Which biaxial strain in the (0001) plane brings Zn3SeS2 (P3m1) to the wanted density

At which biaxial strain in the (0001) plane does Zn3SeS2 (P3m1) reach a density of 4.31 g/cm³, within 0.01 g/cm³? I worked this out with r2SCAN calculations in GPAW. Only 0, +1.5, +3 and +4.5 % are available as settings for these runs.

First I tried 0 % and got 4.60 g/cm³. With the current value too high, and given that stretching a crystal usually lowers its density, the sensible next step was +3 %. It produced 4.41 g/cm³. From a linear estimate through the last two runs, the target should be at about +4.6 %. At +4.5 %, the nearest available setting, the result was 4.32 g/cm³. This lands close enough to the target of 4.31 g/cm³, and the search ended after three runs.